Target volume per atom: a search among crystals of space group Cmmm that contain molybdenum

Which of 13 crystals of space group Cmmm that contain molybdenum has a volume per atom of 16.1 Å³, within 0.2 Å³? The volume per atom is calculated for one candidate at a time, with r2SCAN in VASP. The mean atomic mass is already known for every candidate:

```
candidate	mean atomic mass (u)
VMoGe4	72.90
TaW4Mo3	150.52
GaMo3	89.39
WMoO6	46.97
Mo5B6	49.51
CuRuMo2	89.13
InMoO4	45.79
W3Mo	161.87
TaMo	138.45
MoPbS4	71.90
MoSi	62.02
WMoO4	57.30
Nb3MoO8	41.89
```

Known trend for crystals of space group Cmmm that contain molybdenum: mean atomic mass and volume per atom mostly rise together. The choice of candidates follows this.

First: InMoO4. Result: 12.1 Å³.

The result is below the target. GaMo3 has a higher mean atomic mass (89.39 u) and is tried next. It gives 15.5 Å³.

That is too low. Next comes a crystal with a higher mean atomic mass: TaW4Mo3, at 150.52 u. It gives 16.1 Å³.

This is the crystal the search was for. The search ends.